**Pressure and the mean nearest-neighbour distance of Si4Ge2Sn3C5 (Cm)**

We look for the pressure that brings the mean nearest-neighbour distance of Si4Ge2Sn3C5 (Cm) to 2.020 Å (tolerance 0.001 Å), calculating with r2SCAN in VASP 6.6.1. The calculations can be run at 0, 1.5, 3 and 4.5 GPa and at no other settings.

We start at 0 GPa and obtain 2.039 Å. Pressure usually brings the atoms closer together. With the value so far too high, the search continues at 1.5 GPa, which yields 2.032 Å.

A straight line through the last two runs reaches the target at about 4.1 GPa. The nearest available setting is 4.5 GPa, which gives 2.020 Å. This matches the target of 2.020 Å within tolerance. The search stops after three runs.